The aim is to find the thickness of a film with (11-20) faces at which LiBC (P6_3/mmc) has a minimum direct gap of 1.504 eV, to within 0.030 eV. Calculations use r2SCAN in GPAW 26.7.0. Runs are possible only at 4.1, 5.5, 6.9 and 8.2 Å.

At 4.1 Å, the first run gives 0.842 eV. The search started at an end of the range. That result is too low. The remaining settings all lie on one side. We run 5.5 Å next and obtain 1.068 eV.

That moved toward the target but fell short. At 8.2 Å, further on, the result is 1.487 eV. This lies within the tolerance. The search stops here, after three runs.